## Locating a target maximum zone-centre phonon frequency without LO shift among crystals of space group P-4m2

One at a time, candidates from 9 crystals of space group P-4m2 are calculated with PET-MAD-S 1.6 in UPET until one shows a maximum zone-centre phonon frequency without LO shift of 351.1 cm⁻¹, within 20.0 cm⁻¹.

The table below lists the bulk modulus of each candidate, taken from calculations made earlier.

| candidate | bulk modulus (GPa) |
|---|---|
| Ge3C | 103.3 |
| Hg4Te3Se | 39.9 |
| Ti2CuAuSi4 | 117.7 |
| Cs2AgBiSb2 | 17.7 |
| MgZnSe2 | 53.8 |
| CdPbAs2 | 50.1 |
| Zr2CuAuSi4 | 122.1 |
| KYCdN2 | 42.7 |
| MoSiC2 | 192.3 |

Previous results for crystals of space group P-4m2 show bulk modulus and maximum zone-centre phonon frequency without LO shift rising mostly together, those with a higher bulk modulus having a higher maximum zone-centre phonon frequency without LO shift. This guides the selection. For CdPbAs2, the first candidate, the calculated maximum zone-centre phonon frequency without LO shift is 197.7 cm⁻¹. To raise the value, a crystal with a higher bulk modulus is needed. Ti2CuAuSi4, with 117.7 GPa, gives 340.9 cm⁻¹. With this result the search is complete after two runs, and this crystal is the one sought.